The share of Hf replaced by Zr required for a target elastic constant C33 of HfWN2 (P-6)

At which share of Hf replaced by Zr does the elastic constant C33 of HfWN2 (P-6) reach 562 GPa, within 1 GPa? PET-OMat-S calculations in UPET answer this. Calculations are available only at the following settings: 0, 33.3, 66.7 and 100 %.

The run at 33.3 % comes first and gives 570 GPa. A second run is needed to find the direction, since the value is too high. At 66.7 % it gives 565 GPa.

Drawing a straight line through the last two results puts the target near 87 %. At 100 %, the nearest setting, the value is 562 GPa. With this value inside the tolerance, the search is complete after three runs.